This search asks which biaxial strain in the (001) plane gives ZrHfO4 (P-4m2) a mean nearest-neighbour distance of 2.077 Å, with a tolerance of 0.002 Å. The answer comes from a series of calculations with PBEsol in VASP 6.6.1. Only -2, -1, 0, +1 and +2 % are available as settings for the runs, and any answer must be chosen from among them.

Our first calculation, at +2 %, yields 2.086 Å.

Since the result so far is too high and since stretching a crystal usually moves its atoms apart, the sensible next step is +1 %. Running it gives 2.077 Å. This is close enough to 2.077 Å to count as a match, so no further runs are needed. In total we made two runs.